Search over biaxial strain in the (100) plane for a target mean nearest-neighbour distance of In3SbAsP (Cm)

Target: mean nearest-neighbour distance of In3SbAsP (Cm) equal to 2.644 Å, within 0.002 Å. The biaxial strain in the (100) plane needed is found from SevenNet-l3i5 calculations in SevenNet. Runs are possible only at the following settings: -1.2, 0, +1.2 and +2.4 %.

Starting at 0 %, a value of 2.656 Å is found. The value so far is too high. Since stretching a crystal usually moves its atoms apart, the next setting was taken on the side this indicates: -1.2 %, which gave 2.645 Å. The value is within the tolerance, and the search was stopped here, after two runs.